For Zn5TeSe2S2 (R3m), we need the biaxial strain in the (10-10) plane at which its volume per atom comes to 23.230 Å³ within 0.030 Å³. We find it with Stillinger-Weber runs in LAMMPS 22 Jul 2025. The available settings are 0, +0.8, +1.6 and +2.4 %, and runs are limited to these.

First, at 0 %: 23.005 Å³.

It is known that stretching a crystal usually gives it more volume. As the current value is too low, the search moves to +1.6 % and obtains 23.421 Å³.

A straight line through the last two runs reaches the target at about +0.87 %. The nearest available setting is +0.8 %, which gives 23.214 Å³.

The target of 23.230 Å³ is thus met within the tolerance after three runs.